Question: at which strain along [0001] under uniaxial stress does the mean nearest-neighbour distance of Cd4HgS5 (P3m1) reach 2.5316 Å, within 0.0006 Å? Calculations with Stillinger-Weber in LAMMPS 22 Jul 2025 are used to find out. Calculations are limited to -1.6, -0.8, 0, +0.8 and +1.6 %.

Beginning with -0.8 %, the value comes out at 2.5175 Å.

Stretching a crystal usually moves its atoms apart. With the value too low, that points to +0.8 % as the next setting. Result: 2.5300 Å.

Right direction, too short a step. The next run at +1.6 % gives 2.5315 Å.

This meets the target of 2.5316 Å. Search ends.